Using rVV10 in the unnamed code, we search for the biaxial strain in the (001) plane that gives MoO3 (P2_1/m) a minimum direct gap of 2.94 eV, within a tolerance of 0.01 eV. Calculations can be done at 0, +1.5, +3 and +4.5 % and at no other settings.

The first run, at 0 %, gives 2.70 eV. We started at the edge of the range and landed too low. From here the search can only go one way, so we try +3 %. This gives 2.89 eV.

Closer, but short of the target, so the next run is at +4.5 %, a bit further. Result: 2.94 eV. This lands close enough to 2.94 eV, and we stop.